Finding a crystal with a given minimum direct gap among crystals that contain silver

Goal: among 11 crystals that contain silver, a crystal with a minimum direct gap of 7.2 eV (within 0.1 eV). Each candidate was run singly with G0W0@PBE in VASP. Structures used here came from an earlier relaxation with PBE. Candidates, with their mean atomic mass already known:

```
candidate,mean atomic mass (u)
Cu3AgSO (R3m),58
CsAgF2 (P4/mmm),70
Ag3SI (R3),97
TaAgO3 (cubic perovskite),67
LiAgF2 (P3m1),38
AgI (zinc blende),117
InAgO2 (P6_3/mmc),64
AlGaAg2O4 (P-3m1),47
AlAgO2 (R-3m),42
InAgO2 (R-3m),64
AgBF4 (Cmcm),32
```

Earlier results for crystals that contain silver showed that those with a higher mean atomic mass mostly had a smaller minimum direct gap. This guided the choice of candidates. Started with Ag3SI, which gave 1.3 eV. Since the value was too low, the next candidate needed a lower mean atomic mass. AgBF4, at 32 u, was run and gave 7.2 eV. That matched the target of 7.2 eV within the tolerance, and the search among crystals stopped here.